Calculations with Stillinger-Weber in LAMMPS 22 Jul 2025 were used to determine at which share of Se replaced by S the density of Zn4TeSe3 (Amm2) comes to 4.8 g/cm³, within 0.1 g/cm³. Runs are available at 0, 33.3, 66.7 and 100 % and at no other settings, which means the setting in question can only be one of these.

At 33.3 %, the first value obtained is 5.1 g/cm³. Since the value is too high and one run cannot indicate the direction, a second calculation is carried out at 0 %, with a result of 5.3 g/cm³. The previous step moved away from the target, so the calculation is repeated at 66.7 %, on the other side, giving 4.8 g/cm³. Since the value is within the tolerance, the search ends at this run, having used three runs in total.